**Finding a crystal with a given band gap among crystals with the cubic perovskite structure**

Which of 10 crystals with the cubic perovskite structure has a band gap of 7.3 eV, to within 0.3 eV? Calculations with r2SCAN+D4 in the unnamed plane-wave code, one candidate at a time, answer this.

The following table lists the candidates together with their mean atomic mass, known beforehand.

| candidate | mean atomic mass (u) |
|---|---|
| BaZrO3 | 55.3 |
| CsPbCl3 | 89.3 |
| BaLiF3 | 40.3 |
| TlCdF3 | 74.8 |
| KNiF3 | 31.0 |
| CsPbI3 | 144.2 |
| CsHgBr3 | 114.6 |
| RbCaF3 | 36.5 |
| BaSnO3 | 60.8 |
| CsSnI3 | 126.5 |

Among crystals with the cubic perovskite structure, a higher mean atomic mass has mostly gone with a smaller band gap in earlier results. We use this to choose the next candidate.

For CsSnI3, the first candidate, the calculated band gap is 0.4 eV. Since the value is too low, a crystal with a lower mean atomic mass comes next. That is RbCaF3, at 36.5 u, and it yields 7.5 eV. That matches the target of 7.3 eV, and the search stops after two runs.